Determination of the biaxial strain in the (001) plane at which Y2ScInN4 (P2/m) attains a prescribed volume per atom

The task is to find the biaxial strain in the (001) plane at which the volume per atom of Y2ScInN4 (P2/m) reaches 12.42 Å³, within 0.02 Å³. This is answered by calculations with LDA in SIESTA 5.4.2. Calculations can be carried out only at the following settings: -2.4, -1.6, -0.8 and 0 %.

At 0 %, the first calculation yields 12.87 Å³. It is known that stretching a crystal usually gives it more volume. As the value so far is too high, the next setting lies on the side this indicates, and the run at -0.8 % gives 12.72 Å³. A straight line through the last two runs reaches the target at about -2.40 %. The nearest available setting is -2.4 %, which gives 12.42 Å³. This lies within the tolerance of the target value, and no further runs are needed.

A complete list of the runs, given in the order in which they were performed, is provided in the table below.

| strain (%) | volume per atom (Å³) |
|---|---|
| 0 | 12.87 |
| -0.8 | 12.72 |
| -2.4 | 12.42 |